The aim is to find the pressure at which VGaO4 (Cmmm) has a volume per atom of 9.22 Å³, to within 0.03 Å³. The runs use PBEsol in VASP. The available settings are 0, 5, 10 and 15 GPa, and no others.

We start at 0 GPa and get 9.85 Å³. The value so far is too high. Since pressure lowers the volume per atom, the next setting to try is 10 GPa. It gives 9.41 Å³. Drawing a straight line through the last two results gives roughly 14.3 GPa. The nearest setting we can use is 15 GPa, and it gives 9.23 Å³. This meets the target, and we stop.

Every calculation mentioned above appears below, in running order.

```
pressure (GPa)  volume per atom (Å³)
0                               9.85
10                              9.41
15                              9.23
```